The question addressed here is which of 10 crystals that contain cadmium has a maximum atomic spin moment of 4.61 μB, within 0.08 μB. The maximum atomic spin moment is calculated for one candidate at a time with PBEsol in SIESTA 5.4.2. The table below lists the volume per atom of every candidate, taken from earlier calculations.

```
candidate,volume per atom (Å³)
MnAlCdCu (P4mm),14.291
SrCdFeBi (I4/mmm),25.714
MnZnCd2Te4 (Cm),31.864
CdCoF4 (Cmmm),13.378
MnCdSeS (Cm),23.964
MnInCdCu (P4mm),16.328
MnCdTe2 (P-4m2),32.628
Sr2CdFeO4 (I4/mmm),14.073
Mn3Zn2Cd (Cmmm),13.940
Sr2CdReO6 (Fm-3m),13.750
```

Earlier results for crystals that contain cadmium show that those with a larger volume per atom mostly have a larger maximum atomic spin moment, and this tendency guides the choice of candidates.

The first calculation concerns SrCdFeBi and yields a maximum atomic spin moment of 2.39 μB.

This result is too low, so a crystal with a larger volume per atom is taken next: MnCdTe2, whose volume per atom is 32.628 Å³. It gives 4.64 μB.

This crystal is therefore the one sought, and the search concludes.